The formation energy of ScIn3O6 (R3) depends on the share of In replaced by Ga. Which share of In replaced by Ga gives -2.0540 eV/atom, within 0.0090 eV/atom? PBE calculations in VASP 6.6.1 are used to find out. Runs are available only at 0, 33.3, 66.7 and 100 %.

First run: 66.7 %, giving -2.1469 eV/atom. Too low. A second run at 33.3 % shows which way to go. It gives -2.0801 eV/atom.

The last step moved toward the target but stopped short. A run further on, at 0 %, gives -2.0354 eV/atom. No setting meets the target. The target of -2.0540 eV/atom lies between the results for 0 % and 33.3 %, but neither is within the tolerance. The closest is 0 %, with -2.0354 eV/atom. A straight line between the two results reaches -2.0540 eV/atom at about 14 %.